### Finding a crystal with a set density among crystals of space group Cm that contain nitrogen

The question is which of 12 crystals of space group Cm that contain nitrogen has a density of 3.0 g/cm³, within 0.3 g/cm³. I answer it by calculating the candidates one after another with PBEsol in SIESTA 5.4.2. The following table lists the known mean atomic mass for each candidate.

| candidate | mean atomic mass (u) |
|---|---|
| Sc2AlInN4 | 36.0 |
| AlGa5AsN5 | 43.4 |
| Ta2Nb3CN4 | 70.9 |
| AlIn3N4 | 53.4 |
| AlBN2 | 16.5 |
| Al2B3P4N | 22.4 |
| AlGaIn6N8 | 56.1 |
| ScIn3B2N6 | 41.3 |
| Ga2InBN4 | 40.1 |
| ScAl3B2N6 | 19.3 |
| Ga2B3P3N2 | 29.3 |
| Ta2V3CN4 | 58.3 |

To choose the next candidate, I relied on earlier results for crystals of space group Cm that contain nitrogen: in these, a higher mean atomic mass mostly comes with a higher density.

The first candidate is Ga2InBN4, with a density of 6.1 g/cm³. Since the result is too high, I moved to ScAl3B2N6, whose mean atomic mass is lower at 19.3 u. The result is 3.2 g/cm³. This meets the target: ScAl3B2N6 gives 3.2 g/cm³, after two runs in total.